Question: which of 17 crystals that contain boron has a band gap of 1.681 eV, within 0.100 eV? Method: rev-vdW-DF2 in Quantum ESPRESSO 7.5, one candidate per run.

Earlier calculations provide these values of the mean nearest-neighbour distance:

```
candidate    structure  mean nearest-neighbour distance (Å)
InB5As6           Amm2                                 2.01
BN                Fmm2                                 1.45
B4PN3             Imm2                                 1.51
BSbAs2            P3m1                                 2.32
AlB2N3           P-3m1                                 1.60
InBAsN            Amm2                                 1.74
AlB5N6           P-62m                                 1.49
SnB4C2             R3m                                 1.76
Ga5BN6           P-62m                                 1.72
ScBN2              R3m                                 1.71
BAs        zinc blende                                 2.08
AlBP2            P-6m2                                 2.11
B2PN              P3m1                                 1.71
ScB2N3            R-3c                                 1.56
AlBP2             C2/m                                 2.00
Ga3B3AsN5         P3m1                                 1.73
AlB3PN3           Imm2                                 1.55
```

For crystals that contain boron, the band gap mostly falls as the mean nearest-neighbour distance rises. Earlier results show this. The choice of the next candidate follows it. The first candidate is InB5As6. Its band gap comes out at 0.000 eV. The result is below the target. The next candidate should have a smaller mean nearest-neighbour distance. ScBN2, at 1.71 Å, gives 2.506 eV. By a straight line through the last two results, the target lies at a mean nearest-neighbour distance of about 1.81 Å. Among those not yet calculated, SnB4C2 is closest, with 1.76 Å. Its result is 0.000 eV. The value falls short. Moving to a smaller mean nearest-neighbour distance, the next candidate is Ga5BN6 (1.72 Å). It gives 1.724 eV. The crystal meets the target. No further candidates are needed.